We seek the share of Te replaced by Se at which the volume per atom of ZrTe (NiAs type) comes to 22.1 Å³, within 0.2 Å³. Each run is a calculation with PET-OMat-S in UPET. Only the settings 0, 33.3, 50, 83.3 and 100 % can be computed.

The search starts at 33.3 %, where the value is 22.9 Å³.

The first result is too high. A second run at 50 % is needed to see the trend, and it gives 22.1 Å³. This lies within the tolerance. The search ends here.